### Targeting a prescribed minimum direct gap of AlB2N3 (R32) via the pressure

At which pressure does AlB2N3 (R32) attain a minimum direct gap of 2.061 eV (tolerance 0.006 eV)? This is addressed with LDA calculations performed in CP2K. All structures had been relaxed with rVV10 prior to these calculations. Calculations are available only at the following settings: 0, 0.5, 1 and 2 GPa.

The search starts at 0 GPa, giving 2.123 eV. With the first result, obtained at the end of the range, exceeding the target, the remaining candidates all lie on one side. 0.5 GPa follows and yields 2.092 eV. Taking the last two results as linear gives about 1.00 GPa for the target. The nearest available setting is 1 GPa, with 2.063 eV. With this result inside the tolerance, the search concludes after three runs.